**Search for a target effective electron mass among crystals of four elements**

Target: an effective electron mass of 0.116 mₑ (tolerance 0.020 mₑ) among 10 crystals of four elements. I run r2SCAN+rVV10 in VASP 6.6.1 on one candidate after another. Before these calculations I had relaxed all crystal structures with rVV10.

Table of band gap for the candidates, taken from earlier calculations:

| candidate | band gap (eV) |
|---|---|
| ScTaPb2O6 (Pmm2) | 2.943 |
| TaPb2BiO6 (Pmm2) | 1.561 |
| GeBi2Te2S2 (R3m) | 0.960 |
| GeBi3SbSe7 (P3m1) | 0.417 |
| ScGe2SbTe5 (P3m1) | 0.420 |
| GeBiSb3Te7 (P3m1) | 0.364 |
| GeBiSbTe4 (R-3m) | 0.489 |
| InGeSb3S7 (P3m1) | 0.707 |
| LaTaPb2O6 (Pmm2) | 2.097 |
| NbSn2BiO6 (Pmm2) | 1.867 |

For crystals of four elements, earlier results suggest that the effective electron mass is mostly larger where the band gap is larger. I pick candidates on that basis.

First candidate: ScTaPb2O6. Its effective electron mass comes out as 0.334 mₑ. The result is too high. Next is NbSn2BiO6, with a band gap of 1.867 eV, which is smaller. It gives 0.619 mₑ. NbSn2BiO6 does not follow the guide: its result is further off. So band gap is not the only thing that matters, and I continue. Since the value is too high, I pick GeBiSb3Te7, whose band gap is smaller at 0.364 eV. Result: 0.131 mₑ. This crystal meets the target of 0.116 mₑ, and the search is over.